This search sought the biaxial strain in the (001) plane giving Na3SbSe4 (I-43m) a strain normal to the plane of -1.658 %, within 0.200 %. All runs used SevenNet-0 with SevenNet 0.13.0. Runs were possible only at -2.4, -1.2, +1.2 and +2.4 %.

The search started at -1.2 %, which gave 1.152 %. The value so far was too high. Since a crystal that is stretched in a plane usually gets thinner across it, the next run used +2.4 %, which gave -2.006 %. The runs at -1.2 % and +2.4 % fell on either side of the target. A run at +1.2 %, between the two, gave -1.021 %. The search ended without a match. Neighbouring settings +1.2 % and +2.4 % bracketed -1.658 %, yet both missed the tolerance. +2.4 % came nearest with -2.006 %, and a straight line between the two results crossed the target near +2.0 %.